Search for the pressure at which Zr3Hf2O10 (R-3m) reaches a target minimum direct gap

The pressure at which the minimum direct gap of Zr3Hf2O10 (R-3m) equals 3.768 eV within 0.005 eV is sought. Calculations are carried out with PBE in VASP. The available settings are limited to 0, 2, 4, 6 and 8 GPa, and no runs are possible at other values.

The search is started at 0 GPa, where 3.660 eV is found. With the first run made at a limit of the range and its value too low, settings on only one side are left for consideration. 2 GPa is selected next. The result is 3.688 eV. A straight line through the last two runs reaches the target at about 7.7 GPa. The nearest available setting, 8 GPa, is used next and gives 3.766 eV. The target is thereby met within the tolerance, so no further runs are made.